**Searching among crystals that contain hafnium for a chosen bulk modulus**

Which of 10 crystals that contain hafnium has a bulk modulus of 209.84 GPa, to within 6.00 GPa? To find out, the bulk modulus is calculated for one candidate at a time with PET-OMat-S in UPET.

The table that follows sets out the volume per atom for each candidate, taken from earlier calculations.

```
candidate,structure,volume per atom (Å³)
HfNbVMoO8,P2,13.40
HfNb4N5,C2/m,11.24
Hf2WMo2C5,R-3m,11.21
Hf3MoN4,Imm2,11.22
ZrHfSiGe,P2_1/m,18.07
Hf3Nb3B4,Amm2,13.68
ZrHfAlAsTe2,P-4m2,21.87
ZrHf3O8,P2/m,12.79
HfTiOs2As2,Amm2,15.97
ZrHf2Ti2N5,Cm,11.05
```

Previous results for crystals that contain hafnium suggest a useful rule: where the volume per atom is larger, the bulk modulus is mostly lower. The search makes use of this.

Beginning with HfNb4N5, we obtain a bulk modulus of 269.15 GPa. To bring the value down, the next choice has a larger volume per atom: Hf3Nb3B4, at 13.68 Å³, giving 193.71 GPa. Joining the last two results with a straight line gives a volume per atom of about 13.16 Å³ for the target, and among the remaining crystals HfNbVMoO8 (13.40 Å³) lies nearest. Its result is 161.96 GPa. The result for HfNbVMoO8 moved away from the target, against the rule of thumb, so the volume per atom is not all that counts. The search goes on. To bring the value up, the next choice has a smaller volume per atom: ZrHf3O8, at 12.79 Å³, giving 207.00 GPa. That settles it: this is the crystal that meets the target of 209.84 GPa.